# Search over biaxial strain in the (100) plane for a target strain normal to the plane in SrCaFe2O6 (P4/mmm)

Which biaxial strain in the (100) plane gives SrCaFe2O6 (P4/mmm) a strain normal to the plane of -1.11 %, within 0.30 %? Runs with SevenNet-l3i5 in SevenNet are used to find it. Runs are available only at -3, -1.5, +1.5 and +3 %.

At +3 %, the first run gives -2.13 %. The last result was too low. The next setting was chosen on the side indicated by a known effect. That effect is that a crystal that is stretched in a plane usually gets thinner across it. With -1.5 %, the value is 1.36 %. A linear estimate from the last two runs puts the target near +1.7 %. The closest setting is +1.5 %, which gives -1.15 %. No further runs are needed. The tolerance is met.